We seek, among 16 crystals that contain silicon, a crystal whose density is 15.94 g/cm³ to within 0.30 g/cm³. Each candidate is calculated in turn using rev-vdW-DF2 in CP2K 2026.2.

For all candidates, the mean atomic mass is available beforehand:

| candidate | mean atomic mass (u) |
|---|---|
| ZrSiC2 (P3m1) | 35.83 |
| Si2GeSn (Pmm2) | 61.88 |
| Si5Ge2C3 (P3m1) | 32.17 |
| SiGe3Sn2N8 (Pm) | 42.53 |
| YFe2Si2 (I4/mmm) | 51.35 |
| W2Mo2Si7Ge (P4mm) | 69.07 |
| SiH2S (P4/mmm) | 15.54 |
| RuSi (CsCl type) | 64.58 |
| SiSnTe (P4/nmm) | 91.46 |
| TiSiC2 (R3m) | 24.99 |
| W3Si (Pm-3n) | 144.90 |
| LaRhSi3 (I4mm) | 65.22 |
| TaSiAs (P4/nmm) | 94.65 |
| SiS2 (I-42d) | 30.74 |
| TiNbW2Si4 (Pmm2) | 77.60 |
| HfTaSi2 (P4/mmm) | 103.90 |

Among crystals that contain silicon, a higher mean atomic mass mostly goes with a higher density, according to earlier results. The search uses this rule.

1. The first run concerns Si5Ge2C3 and gives 3.76 g/cm³.
2. The result is below target, so a higher mean atomic mass is called for. W3Si has 144.90 u and comes out at 16.12 g/cm³.

The condition is satisfied, and the search is complete after two runs.